We now seek, among 9 crystals that contain zinc, a crystal with an effective electron mass of 0.210 mₑ, allowing 0.010 mₑ. The effective electron mass is obtained with TPSS in Quantum ESPRESSO 7.5 for one candidate after another. A word on the structures: they were relaxed with r2SCAN before the calculations reported here. Previous calculations provide the band gap for all candidates. They are shown in the table that follows.

```
candidate             band gap (eV)
ZnCd2HgS4 (P3m1)                0.8
ZnHgS2 (P6_3mc)                 0.6
Mg3Zn2BeCd2S8 (Cmm2)            2.6
Mg3ZnBe2Cd2S8 (P2)              2.8
ZnBe2F6 (C222)                  6.6
Mg3Zn3Cd2S8 (Cmm2)              2.4
ZnO (wurtzite)                  0.9
Ba2ZnB2O6 (R-3m)                4.0
ZnSiN2 (Pna2_1)                 3.4
```

The choice is guided by what earlier results show for crystals that contain zinc: a larger band gap usually comes with a larger effective electron mass.

The first candidate is ZnBe2F6, whose effective electron mass comes out as 0.804 mₑ. To bring the value down, we move to a smaller band gap and take ZnO, at 0.9 eV. The calculation gives 0.158 mₑ. The result lies below the target. We therefore turn to a crystal with a larger band gap, namely Mg3Zn2BeCd2S8 (2.6 eV), and obtain 0.225 mₑ. A straight line through the last two results puts the target at a band gap of about 2.2 eV. Of the remaining candidates, Mg3Zn3Cd2S8 comes nearest, at 2.4 eV, and it gives 0.209 mₑ. This crystal is therefore the one we were looking for.